Runs with PET-MAD-S 1.6 in UPET 0.3.1 are used to find the biaxial strain in the (111) plane at which Li2O (antifluorite) reaches a volume per atom of 8.11 Å³. A deviation of up to 0.03 Å³ is accepted. Calculations can be done for -2, -1, 0, +1 and +2 % and for no other setting.

The search begins with a run at 0 %, which gives 7.97 Å³. So far the result is too low. Since stretching a crystal usually gives it more volume, the next run uses +1 %. The result is 8.10 Å³. This is close enough to the target of 8.11 Å³. The search is complete.